### Strain along [001] under uniaxial stress as a control on the uniaxial stress of TiRuO4 (P-42_1m)

Using SevenNet-0 in SevenNet, we searched for the strain along [001] under uniaxial stress giving a uniaxial stress of −0.90 GPa for TiRuO4 (P-42_1m), to within 0.20 GPa. Only the settings -1, -0.5, +0.5 and +1 % were accessible to the calculations.

Starting at +1 %, we obtained 1.77 GPa.
The result so far was too high. It is known that more stretching needs more tensile stress, so −0.5 % was chosen next and gave −0.87 GPa.
That result lay close enough to the target of −0.90 GPa, so no further runs were made.